This search targets a volume per atom of 7.8 Å³, within 0.1 Å³, for AlN (rock salt), varying the biaxial strain in the (110) plane. All runs use PBE in VASP. Runs can be performed at -4.5, -3, -1.5 and 0 %, and at no other setting.

A first calculation at 0 % gives 8.4 Å³. It is known that stretching a crystal usually gives it more volume. As the value was too high, the search moved to −3 %, and the result was 8.0 Å³. A straight line through the last two runs reaches the target at about −4.5 %. The nearest available setting is −4.5 %, which gives 7.8 Å³. This lies within the tolerance of the target value, and the search ends here.

Table of all runs, listed in the order in which they were carried out:

| strain (%) | volume per atom (Å³) |
|---|---|
| 0 | 8.4 |
| −3 | 8.0 |
| −4.5 | 7.8 |